The target is a band gap of 5.78 eV for SiO2 (rutile), within 0.02 eV. I varied the pressure and calculated each setting with LDA in VASP. Any run would have to use one of 0, 2, 4 and 8 GPa.

Starting at 8 GPa, I got 6.08 eV.

My first run sat at the very end of the available settings. Its value came out too high. So the search can only move in one direction. I ran 4 GPa next. The result is 5.88 eV.

The linear estimate from the last two runs is about 2.0 GPa. I used 2 GPa, the closest setting, and got 5.78 eV.

That result meets the target within the tolerance. No further runs are needed.